# Screening crystals of three elements for a given longitudinal speed of sound

The aim here is to find, among 11 crystals of three elements, one with a longitudinal speed of sound of 5.326 km/s to within 0.100 km/s. Each candidate is calculated in turn using PET-OMAD-S in UPET 0.3.1.

For reference, the following table lists the mean nearest-neighbour distance of each candidate, taken from earlier calculations.

| candidate | structure | mean nearest-neighbour distance (Å) |
|---|---|---|
| Ti2TaSi6 | C222 | 2.5402 |
| Al5SbAs4 | R3m | 2.4751 |
| Zr2Hf3N5 | C2/m | 2.2371 |
| Al2CuAg | P-6m2 | 2.6103 |
| TaNbSi2 | Amm2 | 2.6301 |
| CoW2B2 | Immm | 2.0990 |
| ZnGa2Te4 | I-4 | 2.6362 |
| YInN2 | P4/nmm | 2.2743 |
| Zr3CN2 | Immm | 2.2865 |
| PbZrO3 | cubic perovskite | 2.2413 |
| Mg3TiB8 | P6/mmm | 1.9917 |

Looking at earlier results for crystals of three elements, a larger mean nearest-neighbour distance usually comes with a lower longitudinal speed of sound. The search makes use of this.

We begin with Zr3CN2, whose longitudinal speed of sound comes out as 7.697 km/s.

Too high, so a larger mean nearest-neighbour distance is called for. The next choice is Ti2TaSi6, at 2.5402 Å, and it yields 7.059 km/s.

Since the result is above the target, the next candidate should have a larger mean nearest-neighbour distance. We pick TaNbSi2 (2.6301 Å), which gives 5.318 km/s.

It therefore matches the target of 5.326 km/s, and the search is complete.